### Change in volume per atom of Zn2Ge2AsP3 (C2) as a function of pressure

At what pressure does the change in volume per atom of Zn2Ge2AsP3 (C2) come to -3.3 %, within 0.2 %? To answer this, we carried out r2SCAN calculations with VASP 6.6.1. Only the settings 1.5, 3, 4.5 and 6 GPa are accessible in these calculations.

The first run, at 1.5 GPa, gives -1.8 %. Because the first run was made at an extreme setting and its value came out too high, the search can move in one direction only. With 4.5 GPa, the result is -4.9 %. A straight line through the last two runs reaches the target at about 3.0 GPa. The nearest available setting is 3 GPa, which gives -3.4 %. With this, the target of -3.3 % is met within the tolerance, and the search is finished after three runs.